Our goal is a Debye temperature of 324 K, within 5 K, among 14 crystals of space group P4mm. We compute the Debye temperature of one candidate after another with EAM in LAMMPS. Our starting point is the mean atomic mass of each candidate, listed below.

| candidate | mean atomic mass (u) |
|---|---|
| Co2Ni3Cu3 | 60.57 |
| Co2CuAg | 72.32 |
| Ni3PdPt4 | 132.85 |
| Fe2Co3Ag3 | 76.51 |
| Fe2Co3Pd3 | 75.97 |
| Fe2Co3Ni3 | 58.07 |
| Fe2Co3Pt3 | 109.22 |
| Co2NiAg | 71.11 |
| CoNiCu2 | 61.18 |
| TiTaMo2 | 105.18 |
| FeNi3Pt4 | 126.53 |
| CoNi2Cu | 59.97 |
| CoNi2Pt | 92.85 |
| CoNiPd2Pt2 | 120.10 |

Among crystals of space group P4mm, a higher mean atomic mass mostly goes with a lower Debye temperature, according to earlier results. This guides our next pick.

We begin the search with Fe2Co3Pt3 and obtain 279 K. Too low. A lower mean atomic mass should help, so we try CoNi2Pt (92.85 u) and get 317 K. The result falls short, so we pick Fe2Co3Pd3, whose mean atomic mass is lower at 75.97 u. We obtain 334 K. That is too high, so we turn to a crystal with a higher mean atomic mass: Fe2Co3Ag3, with 76.51 u. It gives 322 K. That value matches the target, 324 K, and the search ends after four runs.